Which of the crystals of two elements has the wanted volume per atom

A volume per atom of 12.92 Å³, within 1.00 Å³, is sought among 13 crystals of two elements. The volume per atom of each candidate is obtained separately from a PBE calculation in VASP.

Already known for all of them, the mean atomic mass is shown in the following table.

```
candidate	structure	mean atomic mass (u)
Na6S	Im-3m	24.29
LiH3	Fm-3m	2.49
Ca3H	Fm-3m	30.31
Zn3O	P-62m	53.03
Pr2B	I4/mcm	97.54
PbTe	rock salt	167.40
AlH3	Pnnm	7.50
MoH3	P1	24.74
Sr3W4	Pm-3m	142.60
B5Bi3	Im-3m	85.12
Co4F	Pm-3m	50.95
IrSn3	Cu3Au type	137.09
Cu2H3	P1	26.02
```

Earlier results for crystals of two elements point to a tendency for the volume per atom to be larger when the mean atomic mass is higher, and the search makes use of this.

The search opens with Pr2B, for which the result is 24.64 Å³. Since the result lies above the target, the next candidate should have a lower mean atomic mass. The crystal Co4F, with 50.95 u, gives 12.23 Å³. With this the result falls inside the tolerance, which identifies the crystal that was looked for.